### Which of the crystals that contain lead reaches the wanted volume per atom

We searched 12 crystals that contain lead for one with a volume per atom of 12.6 Å³, to within 0.7 Å³. Candidates were calculated one after the other with PBEsol in SIESTA.

The table below lists the mean atomic mass of each candidate, which is already known.

| candidate | structure | mean atomic mass (u) |
|---|---|---|
| PbAs2O6 | P-31m | 50.3 |
| Sn4PbS5 | I4/mmm | 84.2 |
| Zr2HfPb3O9 | Cmmm | 75.1 |
| SrCu2PbSe4 | Ama2 | 92.2 |
| HfPbO3 | P4mm | 86.7 |
| CoCu2PbSe4 | I-42m | 88.6 |
| NbSnPb2O6 | P4/mmm | 72.2 |
| MgZnCdPbTe4 | Cm | 115.0 |
| BaPbO3 | cubic perovskite | 78.5 |
| SiGe2Sn4Pb | Pm | 106.9 |
| ZrPb | CsCl type | 149.2 |
| Ca2HfPbO6 | P4/mmm | 56.2 |

In earlier results for crystals that contain lead, the mean atomic mass and the volume per atom mostly rise together, so that a higher mean atomic mass goes with a larger volume per atom. We use this to pick candidates.

For the first candidate, MgZnCdPbTe4, the calculation yields a volume per atom of 33.5 Å³. Too high a value calls for a lower mean atomic mass. The next candidate is Ca2HfPbO6, at 56.2 u, and it gives 14.2 Å³. A straight line through the last two results puts the target at a mean atomic mass of about 51.3 u. Of the candidates left, PbAs2O6 comes nearest (50.3 u), and it gives 13.1 Å³. This meets the target: PbAs2O6 gives 13.1 Å³. In total, three runs were made.